The question here is at which strain along [010] under uniaxial stress the volume per atom of LaTaN2O (Fmmm) reaches 13.060 Å³, within 0.010 Å³. We answer it with PBEsol calculations in VASP 6.6.1. The available settings are limited to -2, -1, 0, +1 and +2 %.

Starting at 0 %, the result is 12.921 Å³. Our current value is too low, and stretching a crystal usually gives it more volume. The search therefore moves to +2 %, which gives 13.063 Å³. This is close enough to the target, and no further runs are needed. By interpolation between the runs, the setting for exactly 13.060 Å³ is close to +1.96 %.